The task is to find the biaxial strain in the (001) plane that brings the static permittivity of MgO (rock salt) to 10.43, within 0.09. Each run uses PBEsol in VASP. Only the settings 0, +0.8, +1.6 and +2.4 % are available for this search.

The first run, at 0 %, gives 10.00. The opening run takes the outermost setting and falls short of the target. No setting lies further out, so the next candidate is +1.6 %. It gives 11.01.

A linear estimate from the last two runs puts the target near +0.68 %. The run at +0.8 %, the closest setting available, gives 10.42. This result is close enough to 10.43, and the search ends after three runs.

For reference, the table lists each run in the order in which it was performed.

```
strain (%)  static relative permittivity
0                                  10.00
1.6                                11.01
0.8                                10.42
```